Setting the volume per atom of Si3SnC2 (P3m1) by varying the biaxial strain in the (0001) plane

The aim of this part is to find the biaxial strain in the (0001) plane at which the volume per atom of Si3SnC2 (P3m1) reaches 16.6 Å³, to within 0.1 Å³, using PET-OMat-S calculations in UPET 0.3.1. Only the settings -2.4, -1.2, 0, +1.2 and +2.4 % were available for the runs.

The search begins at 0 %, where the result is 15.9 Å³. Physics gives a clear hint here: stretching a crystal usually gives it more volume. With the value too low, the next setting to try was +1.2 %, and it produced 16.2 Å³.

Drawing a straight line through the last two results, the target would be reached at about +2.8 %. The closest setting available is +2.4 %, and it gives 16.6 Å³. This value is sufficiently close to the target, and so no further runs were needed.